Searching crystals of space group C2 for a given effective electron mass

The search covers 11 crystals of space group C2 and seeks an effective electron mass of 0.15 mₑ, within 0.02 mₑ. Each step is one PBEsol calculation in VASP 6.6.1.

Known band gaps of the candidates, from earlier calculations:

```
candidate      band gap (eV)
Ga2Cu2TeS3              0.58
Li2In2Te3S              1.38
Ga5As2P3                1.25
Sn3CO8                  1.09
Sc2TaNbGe4O16           2.98
HfZnSi2O7               4.04
Al2Ag2S3O               1.82
ZnAu2SiSe2S2            0.62
HfSnSe2S2               0.98
ZnGe3O7                 2.20
ZrSi2GeO8               4.58
```

Since earlier results for crystals of space group C2 mostly pair a larger band gap with a larger effective electron mass, the search is guided by the band gap.

First candidate: Sn3CO8, with 0.32 mₑ.

Since the value is too high, the next candidate has a smaller band gap: ZnAu2SiSe2S2, with 0.62 eV. Result: 0.18 mₑ.

Too high, so next a crystal with a smaller band gap: Ga2Cu2TeS3, at 0.58 eV. It gives 0.10 mₑ.

After three runs, the search ends without a match. The results so far and the rule that guided the search put the wanted band gap between 0.58 eV and 0.62 eV, but no untried candidate falls in that range. The closest result was that of ZnAu2SiSe2S2, at 0.18 mₑ.